Searching among crystals of space group P3m1 that contain arsenic for a given lattice parameter a

There are 14 crystals of space group P3m1 that contain arsenic to choose from. We want one whose lattice parameter a is 4.26 Å, within 0.04 Å, and we calculate one candidate at a time with MACE-MPA-0 in MACE. The table below gives the mean atomic mass of each candidate, which is known in advance.

```
candidate,mean atomic mass (u)
Al3AsN2,31
YGaAs2,77
Al2GaAs3,58
Al2Ga3InAs6,69
Li3Ag3SbAs,68
Al6Sb2As3P,55
GaB2As2P,45
GaInSbAs,95
In3AsP2,80
Al5BAs6,50
AlIn2Sb2As,96
Al3SbAsP,51
In3Sb2As,110
In2SbAs,107
```

Among crystals of space group P3m1 that contain arsenic, a higher mean atomic mass has mostly gone with a larger lattice parameter a in earlier results. This helps us decide which candidate to try.

We start the search with Al6Sb2As3P and obtain 3.76 Å. We are below the target, so the next crystal should have a higher mean atomic mass. YGaAs2 fits, with 77 u, and gives 4.25 Å. The result lies within the tolerance, so we have found the crystal we wanted after two runs.